At which biaxial strain in the (010) plane does Cu5AgSn2 (Pm) reach a strain normal to the plane of 1.90 %, within 0.20 %? We determine this by PBEsol calculations with GPAW. The runs can only be carried out at the following settings: -2, -1, +1 and +2 %.

At −1 %, the first calculation gives 1.20 %. Known from physics: a crystal that is stretched in a plane usually gets thinner across it. With the current value too low, the search moves to −2 % and obtains 2.36 %. No available setting meets the tolerance. The target of 1.90 % falls between the results for the neighbouring settings −2 % and −1 %, yet both miss it by too much. Closest is −2 %, which gave 2.36 %. Interpolating linearly between the two results, the target would be reached at about −1.6 %.